### Finding the right thickness of a film with (001) faces for the band gap of CsClO4 (F-43m)

For CsClO4 (F-43m), we want a band gap of 5.8 eV (within 0.1 eV) and ask which thickness of a film with (001) faces gives it. Calculations with PBEsol in SIESTA were used to find out. The calculations could be done at 4, 8.1, 12.1 and 16.2 Å only.

We started at 16.2 Å and got 5.3 eV. The value from the first run, at the extreme setting, was too low. With only one direction left to go, we moved on to 12.1 Å. This run gave 5.4 eV.

We moved in the right direction, just not far enough. Going on to 8.1 Å gives 5.6 eV. Since the last step helped but did not reach the target, we continued to 4 Å, which gives 5.8 eV. This is close enough to 5.8 eV, and we are done after four runs.

All of the runs described so far are summarised in the table below, in the order in which they were made.

| thickness (Å) | band gap (eV) |
|---|---|
| 16.2 | 5.3 |
| 12.1 | 5.4 |
| 8.1 | 5.6 |
| 4 | 5.8 |